Target: a mean nearest-neighbour distance of 2.060 Å for RbTaO3 (C2/m), with a tolerance of 0.001 Å. We vary the share of Rb replaced by K and calculate each case with PBEsol in VASP 6.6.1. The settings we can actually compute are 0, 25, 50, 75 and 100 %, and no others.

We start at 50 % and get 2.074 Å. Too high, and with a single point the direction is unclear. A second run at 75 % gives 2.067 Å. Good direction, not there yet. Going further to 100 % gives 2.060 Å. That is inside the tolerance. No further runs are needed.